**A target minimum direct gap among crystals that contain nitrogen**

Which of these 13 crystals that contain nitrogen has a minimum direct gap of 1.01 eV, within 0.10 eV? We find out by calculating one candidate after another with PBE in CP2K. The crystal structures were relaxed beforehand with PBEsol, a different method from the one used here.

Each candidate with its mean atomic mass, which we already have:

<table>
<tr><th>candidate</th><th>structure</th><th>mean atomic mass (u)</th></tr>
<tr><td>Al2B3N5</td><td>C2</td><td>16</td></tr>
<tr><td>Sc2InN3</td><td>I4/mmm</td><td>41</td></tr>
<tr><td>Y5GaN6</td><td>P-6m2</td><td>50</td></tr>
<tr><td>Y2Si3N4O3</td><td>P-42_1m</td><td>31</td></tr>
<tr><td>GaAlN2</td><td>R-3m</td><td>31</td></tr>
<tr><td>Ga5In2N7</td><td>I-4m2</td><td>48</td></tr>
<tr><td>GeSnN2</td><td>Ima2</td><td>55</td></tr>
<tr><td>Si3C3N8</td><td>Pm</td><td>17</td></tr>
<tr><td>AlGa7N8</td><td>P3m1</td><td>39</td></tr>
<tr><td>Ge3Sn3N8</td><td>P-6</td><td>49</td></tr>
<tr><td>ZnGe2SnN4</td><td>Cm</td><td>48</td></tr>
<tr><td>Al2Ga3InN6</td><td>P31m</td><td>38</td></tr>
<tr><td>Al3Ga2InN6</td><td>Cm</td><td>35</td></tr>
</table>

In earlier results for crystals that contain nitrogen, mean atomic mass and minimum direct gap mostly move in opposite directions: a higher mean atomic mass, a smaller minimum direct gap. That tells us where to look.

We start with AlGa7N8, which gives 2.09 eV.

Since that is too high, we pick a crystal with a higher mean atomic mass, namely Y5GaN6 at 50 u. It gives 1.03 eV.

So this is the crystal we were looking for.